## Screening crystals that contain lead for a chosen value of the transverse speed of sound

Among 11 crystals that contain lead, we look for one with a transverse speed of sound of 1.669 km/s, within 0.070 km/s. Each candidate is calculated in turn, using optB88-vdW in SIESTA.

The following table collects the mean nearest-neighbour distance of the candidates, as found in earlier calculations.

| candidate | structure | mean nearest-neighbour distance (Å) |
|---|---|---|
| IrPb | P6/mmm | 2.865 |
| PbF2 | fluorite | 2.593 |
| SrYPb6 | Fm-3m | 3.519 |
| Ba2ZrPbO6 | Fm-3m | 2.288 |
| NbAlPb2O6 | Fm-3m | 2.125 |
| KPbCl3 | cubic perovskite | 3.070 |
| Mg4SiPbO8 | F-43m | 1.921 |
| Li2PbAsN | P4/mmm | 2.338 |
| SrPbF4 | R-3m | 2.513 |
| Pt3Pb | Cu3Au type | 2.935 |
| Ba2TiPbO6 | Fm-3m | 2.199 |

We choose with a rule drawn from earlier results for crystals that contain lead: a larger mean nearest-neighbour distance mostly means a lower transverse speed of sound.

We start with SrYPb6, whose transverse speed of sound comes out as 1.188 km/s.

To bring the value up, we pick KPbCl3, whose mean nearest-neighbour distance of 3.070 Å is smaller. This yields 1.652 km/s.

Since the result lies within the tolerance, this is the crystal sought and no further candidates need checking.